Using MACE-MPA-0+D3(BJ) in MACE, we look for the pressure at which Si7PbC8 (P3m1) reaches a volume per atom of 11.27 Å³, allowing 0.04 Å³ either way. Runs can only be done at the following settings: 0, 4, 8, 12 and 16 GPa.

The first run, at 8 GPa, gives 10.89 Å³. We know that pressure lowers the volume per atom. With the current value too low, that points toward 4 GPa, which comes out at 11.07 Å³.

A linear estimate from the last two runs gives about −0.4 GPa. The nearest setting we can use is 0 GPa, and it gives 11.27 Å³. With that, the result is inside the tolerance and no further runs are needed.

Below is the complete run log for this search, in the order the runs were made.

```
pressure (GPa)  volume per atom (Å³)
8                              10.89
4                              11.07
0                              11.27
```